This search targets a density of 5.53 g/cm³ (within 0.02 g/cm³) for CoNi2Ru2Si10 (R3m) by varying the pressure. All runs use MACE-MPA-0 in MACE. Only the settings 0, 4, 8 and 12 GPa could be computed, so the answer has to be chosen from among them.

I begin at 0 GPa, where I find 5.20 g/cm³. At this point my result was too low. It is known that pressure raises the density, so the next setting I chose was 8 GPa, and it yielded 5.44 g/cm³. A linear estimate from the last two points gives about 11.0 GPa. I therefore run at 12 GPa, the nearest available setting, and get 5.54 g/cm³. This matches the target of 5.53 g/cm³ within the tolerance, so I stopped the search after three runs.